We seek, among 10 crystals that contain indium, one with a minimum direct gap of 1.048 eV (tolerance 0.100 eV). Candidates are calculated one by one with HSE06 in the unnamed plane-wave code. Before these calculations, the structures were relaxed with PBEsol.

The candidates are listed below with their mean atomic mass, which is known beforehand.

| candidate | structure | mean atomic mass (u) |
|---|---|---|
| AlGa2InO6 | Cm | 37.72 |
| YScInN3 | P3m1 | 48.45 |
| Al2GaIn2As5 | R3m | 72.79 |
| In4TeSeC2 | R3m | 86.23 |
| InCuO2 | P6_3/mmc | 52.59 |
| Ca2In2O5 | Ima2 | 43.31 |
| Cs2ScInBr6 | Fm-3m | 90.50 |
| YSc2InN4 | I-4m2 | 43.71 |
| MgAlInO4 | R3m | 32.87 |
| AlIn5Sb6 | P3m1 | 110.97 |

We are guided by earlier results for crystals that contain indium: where the mean atomic mass is higher, the minimum direct gap is mostly smaller. Starting with YSc2InN4, the calculated minimum direct gap is 1.825 eV. The value is too high. Moving to a higher mean atomic mass, YScInN3 (48.45 u) gives 2.515 eV. Contrary to the rule of thumb, YScInN3 took the result further from the target. The mean atomic mass alone does not decide the matter, and we go on. Since the value exceeds the target, we choose a higher mean atomic mass: Al2GaIn2As5 (72.79 u), which gives 0.999 eV. That matches the target within the tolerance, and the search is complete after three runs.